Which of 10 crystals that contain chromium has a formation energy of −2.457 eV/atom, within 0.100 eV/atom, is examined here with PBEsol in VASP, the formation energy being calculated for one candidate at a time.

The following table gives the mean atomic mass of every candidate, which is known in advance.

| candidate | structure | mean atomic mass (u) |
|---|---|---|
| CrWMoO9 | P2/m | 40 |
| NbCr4N5 | Immm | 37 |
| Ta3NbCr2C6 | Pmm2 | 68 |
| TiCrO4 | Pmn2_1 | 27 |
| Rb2KCrF6 | Fm-3m | 38 |
| CrMoC2 | R-3m | 43 |
| Ti3CrMo2N6 | P-6 | 39 |
| Cr6CdGe | Pm-3 | 62 |
| Cr7W | P2/m | 68 |
| VCrB2 | P-1 | 31 |

For crystals that contain chromium, it is known from earlier results that the formation energy is mostly higher where the mean atomic mass is higher. This relation served as a guide in the search.

A value of −0.663 eV/atom is found for the first candidate, NbCr4N5.

The value is too high, and TiCrO4, having a lower mean atomic mass of 27 u, is therefore examined. It gives −2.508 eV/atom.

The target of −2.457 eV/atom is reached within the tolerance, and the search was completed after two runs with this crystal.